The biaxial strain in the (010) plane required for a given minimum direct gap of W3MoSe8 (Pmm2)

The aim is to establish the biaxial strain in the (010) plane for which the minimum direct gap of W3MoSe8 (Pmm2) lies within 0.01 eV of 1.00 eV. To this end, runs at several settings were made with PBE+D3(BJ) in VASP. It should be understood that results can be obtained solely at -1.5, -0.75, 0, +0.75 and +1.5 %.

The first run, at 0 %, gives 1.05 eV. Being too high, this value calls for a second run, since the direction of change cannot be inferred from one result. At +1.5 % the value is 1.14 eV. A linear estimate from the last two results places the target near -0.83 %. The run is therefore made at -0.75 %, the closest setting available, and yields 1.00 eV. The result is thus close enough to the target, and the search is complete after three runs.